### Pressure required for a target shortest interatomic distance of AlCu (C2/m)

At which pressure does the shortest interatomic distance of AlCu (C2/m) reach 2.366 Å, within 0.002 Å? Calculations with PBEsol in the unnamed plane-wave code answer this. The accessible settings are limited to -2, -1, 0, 0.3, 0.7, 1.5, 3, 5, 7.5 and 10 GPa.

The search begins at 0 GPa, giving 2.376 Å. With the value too high and given that pressure usually brings the atoms closer together, the next run uses 0.3 GPa. It gives 2.375 Å. A linear estimate from the last two runs puts the target near 3.00 GPa. The closest setting available is 3 GPa, which gives 2.359 Å. A straight line through the last two runs reaches the target at about 1.82 GPa. The nearest available setting, 1.5 GPa, gives 2.367 Å. This meets the target within the tolerance, and no further runs are needed.

The runs are given below in the sequence in which they were performed.

| pressure (GPa) | shortest distance (Å) |
|---|---|
| 0 | 2.376 |
| 0.3 | 2.375 |
| 3 | 2.359 |
| 1.5 | 2.367 |